Which strain along [100] under uniaxial stress gives Ru2Mo (C2/m) a density of 11.69 g/cm³, within 0.01 g/cm³? We address this with PBEsol calculations in the unnamed plane-wave code. Calculations are available only at 0, +1, +2 and +3 %.

We begin with 0 %, which gives 11.80 g/cm³. The current result is too high. It is known that stretching a crystal usually lowers its density. This points to +2 %, which yields 11.69 g/cm³. It matches 11.69 g/cm³ within the tolerance. The search ends after two runs.